Using GPAW with GLLB-SC, we screen 12 crystals that contain boron one by one for a band gap of 6.8 eV within 0.2 eV. Structures were relaxed beforehand with r2SCAN. For guidance, the mean atomic mass of each candidate is listed:

```
candidate,structure,mean atomic mass (u)
GaBO3,R-3c,25.7
GaB3N4,P-43m,19.8
Ga3BN4,P-43m,34.5
AlBN2,Pmc2_1,16.5
B2Te5,I4/m,94.2
B2SbAs,R3m,54.6
B2SbP,P-4m2,43.6
BAs,zinc blende,42.9
AlInB2N4,Pm,27.4
B2SbAs,Cm,54.6
B3SbAs2,Imm2,50.7
GaB2As3,Imm2,52.7
```

Earlier results for crystals that contain boron show that a higher mean atomic mass mostly goes with a smaller band gap, which guides the choice. GaB2As3 is tried first, with a band gap of 1.0 eV. To raise the result, the next candidate has a lower mean atomic mass: AlBN2 at 16.5 u, yielding 6.8 eV. This crystal fulfils the requirement, and the search is complete after two runs.